## Picking one of the crystals that contain carbon by its minimum direct gap

Which of 11 crystals that contain carbon has a minimum direct gap of 0.728 eV, within 0.100 eV? The minimum direct gap is calculated with WC in SIESTA, one candidate at a time. The table below collects the volume per atom for every candidate, as found in earlier calculations.

| candidate | volume per atom (Å³) |
|---|---|
| Al4C3 (R-3m) | 11.6 |
| SnC2O6 (C2) | 9.8 |
| ZrSiC2 (P3m1) | 13.4 |
| Li2As2C (I4/mmm) | 26.8 |
| CO2 (P6_322) | 8.8 |
| Li2Mg2CS (P4mm) | 16.1 |
| Na2Mg2CS (P4mm) | 18.4 |
| GeC2O6 (C222) | 10.6 |
| BaC2 (R-3m) | 18.5 |
| BaC2 (C2/c) | 22.6 |
| CaC2 (I4/mmm) | 15.6 |

The choice is guided by a trend seen earlier for crystals that contain carbon. Those with a larger volume per atom mostly show a smaller minimum direct gap. For GeC2O6, the first candidate, the result is 3.890 eV. Above the target. Next is BaC2 (C2/c), with a volume per atom of 22.6 Å³, which is larger. The calculation gives 1.979 eV. That is above the target, so the next candidate has a larger volume per atom: Li2As2C, at 26.8 Å³. It gives 0.713 eV. The result is within the tolerance. This is the crystal we were searching for.